The question here is which of 10 indium-doped crystals has a change in volume per atom of 3.060 %, within 0.080 %. We calculate the change in volume per atom one candidate at a time with r2SCAN in VASP 6.6.1.

We start from what earlier calculations tell us about the distance to the site's neighbours of each candidate:

```
candidate   crystal structure                      defect  mean distance to neighbours (Å)
MgZnO2                 P4/mmm  In-doped, cell of 32 atoms                           2.2030
WN                     P6_3mc  In-doped, cell of 32 atoms                           2.3080
SiGeSn2O8                Cmmm  In-doped, cell of 48 atoms                           2.1264
AlGeP                    P3m1  In-doped, cell of 24 atoms                           2.5769
MoSiC2                    R3m  In-doped, cell of 28 atoms                           2.2151
KHgAs                P6_3/mmc  In-doped, cell of 24 atoms                           2.6371
CoSi2                fluorite  In-doped, cell of 48 atoms                           2.6242
Zn3Si2GeN6               P31m  In-doped, cell of 36 atoms                           2.1431
Si5C3                   P-43m  In-doped, cell of 32 atoms                           2.3730
Al3Pt2                  P-3m1  In-doped, cell of 45 atoms                           2.6842
```

For indium-doped crystals, earlier results suggest that a larger distance to the site's neighbours mostly goes with a smaller change in volume per atom. That tells us which candidate to try.

The first candidate is In-doped KHgAs, which gives 1.085 %. As the result falls short of the target, In-doped MgZnO2, with a smaller distance to the site's neighbours of 2.2030 Å, is calculated next and gives 4.248 %. A straight line through the last two results puts the target at a distance to the site's neighbours of about 2.3660 Å. Of the crystals left, In-doped Si5C3 comes closest with 2.3730 Å, and it gives 1.583 %. If we draw a straight line through the last two points, the target sits near a distance to the site's neighbours of 2.2788 Å. The nearest remaining candidate is In-doped WN, at 2.3080 Å, which gives 1.623 %. With the value below the target, In-doped MoSiC2 is tried next for its smaller distance to the site's neighbours of 2.2151 Å. The result is 3.094 %. That matches the target of 3.060 %, and we can stop after five runs.